Search for the biaxial strain in the (0001) plane at which CdGe2I6 (P-3m1) reaches a given band gap

Goal: a band gap of 3.063 eV for CdGe2I6 (P-3m1), within 0.010 eV, by varying the biaxial strain in the (0001) plane. All runs use GLLB-SC in GPAW. Geometries were relaxed with rev-vdW-DF2 in a preceding step. Only the settings 0, +1, +2 and +3 % are available for runs.

The search starts at 0 % with a result of 2.820 eV. Result of the first run, at the edge of the range: too low. The search therefore moves to the only side left and runs +1 %, obtaining 2.932 eV.

A straight line through the last two runs reaches the target at about +2.2 %. The nearest available setting, +2 %, gives 3.038 eV. The last step went the right way but not far enough, so the next run is at +3 %, further on. It gives 3.066 eV. The tolerance is met, which completes the search after four runs.